We determine the pressure at which WMo (R-3m) has a density of 14.75 g/cm³. The tolerance is 0.02 g/cm³. Calculations use PBEsol as implemented in the unnamed code. Calculations are available only at 0, 3, 6 and 9 GPa.

At 0 GPa, the first calculation yields 14.59 g/cm³. The result to date is too low. The next step follows from the fact that pressure raises the density. Setting 6 GPa gives 14.90 g/cm³. A linear estimate places the target near 3.1 GPa. The closest available setting is 3 GPa. The run gives 14.75 g/cm³. The target, 14.75 g/cm³, is thus met within the tolerance. In total the search took three runs.